This section searches 12 crystals of space group P4_2/mmc for a density of 5.568 g/cm³, within 0.200 g/cm³. Each candidate is calculated in turn with PBEsol in Quantum ESPRESSO. The following table gives the mean atomic mass of each candidate, known beforehand.

```
candidate	mean atomic mass (u)
MnPtSn	123
PtS	114
NiS	45
MnPtSb	124
NaAgO	49
CuO	40
PdS	69
PbS	120
CuS	48
PdO	61
BaZrNbPbO6	62
PbO	112
```

The choice of candidates is guided by earlier results. For crystals of space group P4_2/mmc, those with a higher mean atomic mass mostly have a higher density.

The first candidate is NiS. Its density comes out as 4.930 g/cm³. The target is higher than this. A higher mean atomic mass is needed. PdO, with 61 u, yields 8.184 g/cm³. The straight line through the last two results points to a mean atomic mass of about 48 u. The next candidate is CuS, at 48 u. Its value is 4.559 g/cm³. A straight line through the last two results puts the target at a mean atomic mass of about 52 u. Among the remaining candidates, NaAgO comes nearest, at 49 u. It gives 5.558 g/cm³. This is within the tolerance. This crystal is the one sought.